We ask what biaxial strain in the (0001) plane brings the minimum direct gap of Sn3Se2S4 (P3m1) to 1.017 eV, allowing a deviation of 0.040 eV. The answer is sought through calculations with PBE+D3(BJ) in CP2K 2026.2. The search is confined to the settings 0, +1.2, +2.4 and +3.6 %, since these are the only ones at which a run can be made.

Starting at 0 %, one obtains 1.151 eV. The search began at an end of the available settings, where the result proved too high. With every remaining option on the opposite side, the natural next step was +1.2 %, and it produced 0.992 eV. The run at +1.2 % gives 0.992 eV, which lies within the tolerance, so +1.2 % is the answer. The setting that gives exactly 1.017 eV lies, by interpolation between the runs, at about +1.01 %.